For K2WCl6 (Fm-3m), the aim is a strain normal to the plane of -0.549 % within 0.100 %. The biaxial strain in the (001) plane is varied, and each setting is calculated with r2SCAN in VASP 6.6.1. We were able to run the calculations at -1, -0.5, +0.5 and +1 %, and at no other settings.

Starting at -0.5 %, we obtain 0.581 %.

With the value too high, the choice of the next setting follows from the fact that a crystal that is stretched in a plane usually gets thinner across it. Accordingly, +1 % is tried next, and it yields -1.147 %.

From a straight line through the latest two values, the target falls at roughly +0.48 %. Running the nearest setting, +0.5 %, gives -0.590 %.

The search is therefore complete after three runs.